We sought the biaxial strain in the (001) plane at which the strain normal to the plane of Nb3WO8 (P2/m) reaches 2.1 %, within 0.2 %. The strain normal to the plane was calculated with PBE in VASP. Only -2, -1, +1 and +2 % are available as settings for the runs.

The first run, at -1 %, gives 1.1 %.

It is known that a crystal that is stretched in a plane usually gets thinner across it. The result so far was too low, so the next setting was -2 %. This gave 2.2 %. The target was 2.1 %, and this result is within the tolerance. The search ended after two runs.